Using MACE-MPA-0 in MACE, we calculate the substitution energy of 10 niobium-doped crystals that contain carbon one after the other until one of them comes within 0.070 eV of -0.492 eV. The candidates and their distance to the site's neighbours, as known from earlier calculations, are these:

```
candidate,crystal structure,defect,mean distance to neighbours (Å)
Hf2TiCN2,P-3m1,"Nb-doped, cell of 24 atoms",2.2670
GaMo2C,P6_3/mmc,"Nb-doped, cell of 32 atoms",2.1400
MoSiC2,P-4m2,"Nb-doped, cell of 32 atoms",2.1108
TaSi3C4,P3m1,"Nb-doped, cell of 32 atoms",2.1494
ZrWC2,R-3m,"Nb-doped, cell of 28 atoms",2.2771
MoC,WC type,"Nb-doped, cell of 36 atoms",2.2295
Hf2CO,R-3m,"Nb-doped, cell of 28 atoms",2.3307
TaSiC2,P3m1,"Nb-doped, cell of 48 atoms",2.1425
Hf3C2N,I4/mmm,"Nb-doped, cell of 30 atoms",2.2919
Hf2Mo2C3,R3m,"Nb-doped, cell of 28 atoms",2.1786
```

For niobium-doped crystals that contain carbon, earlier calculations show that the substitution energy is mostly higher where the distance to the site's neighbours is larger. We made use of this trend when choosing candidates.

Our first candidate, Nb-doped Hf2Mo2C3, gives a substitution energy of -0.306 eV.

Too high, so we move to a smaller distance to the site's neighbours. The candidate Nb-doped TaSi3C4 has 2.1494 Å and gives 0.040 eV.

With Nb-doped TaSi3C4 the value went the wrong way, contrary to the rule of thumb. This shows that the distance to the site's neighbours alone does not decide the result, and the search goes on. To bring the value down, we take Nb-doped MoSiC2, which has a smaller distance to the site's neighbours (2.1108 Å). This gives -0.476 eV.

This is within the tolerance of the target value, so this crystal is the one we wanted and no further candidates need to be checked.